At which pressure does the band gap of ZrGeO3 (I4/m) come to 2.840 eV? The tolerance is 0.010 eV. To answer this, I ran HSE06@PBE calculations in GPAW. The atomic positions and cells were relaxed with rev-vdW-DF2 beforehand. We were limited to runs at 0, 0.5, 1 and 1.5 GPa.

I started at 0 GPa. This gives 3.040 eV. A value above the target at the end of the range leaves only one direction open. The run with 0.5 GPa comes next and gives 2.947 eV.

I drew a straight line through the last two results. It meets the target at about 1.08 GPa. The nearest setting is 1 GPa, which gives 2.869 eV. The value moved toward the target, but it did not reach it. So I went further, to 1.5 GPa. The result is 2.795 eV. Between 1 GPa and 1.5 GPa there is no further setting. The target of 2.840 eV lies between their two results. Still, both are outside the tolerance. Of the two, 1 GPa comes closest with 2.869 eV. A linear estimate gives about 1.20 GPa for the target.

The next table summarizes the runs. Each row is one run, in the order it was made.

| pressure (GPa) | band gap (eV) |
|---|---|
| 0 | 3.040 |
| 0.5 | 2.947 |
| 1 | 2.869 |
| 1.5 | 2.795 |